We search for the pressure that brings the mean nearest-neighbour distance of LiNbO3 (R-3c) to 1.908 Å, within 0.003 Å, using PBEsol calculations in VASP 6.6.1. Results can be obtained for 0, 3, 6 and 9 GPa, but not for intermediate or other settings.

We start at 0 GPa and obtain 1.972 Å. The current value is too high, and pressure usually brings the atoms closer together. The search therefore moves to 6 GPa, which yields 1.926 Å. A linear estimate from the last two runs gives about 8.3 GPa. The closest setting available is 9 GPa, which yields 1.907 Å. This lies within the tolerance, and the search is complete.